# Finding the pressure that gives Cu (fcc) a chosen product of resistivity and mean free path

The question is at which pressure the product of resistivity and mean free path of Cu (fcc) reaches 6.467 ×10⁻¹⁶ Ω m², within 0.010 ×10⁻¹⁶ Ω m². Calculations with PBE in Elk are used to answer it. The crystal structures were relaxed beforehand with PBEsol. Calculations are available only at 0, 3, 6, 9 and 12 GPa.

Starting at 0 GPa, the calculation returns 6.534 ×10⁻¹⁶ Ω m². The opening run, at an outermost setting, returned a value above the target. All remaining candidates lie on one side of it. The search continues with 6 GPa, which gives 6.392 ×10⁻¹⁶ Ω m². A straight line through the last two runs reaches the target at about 2.8 GPa. The nearest available setting is 3 GPa, which gives 6.460 ×10⁻¹⁶ Ω m². This result is within the tolerance. No further run is needed.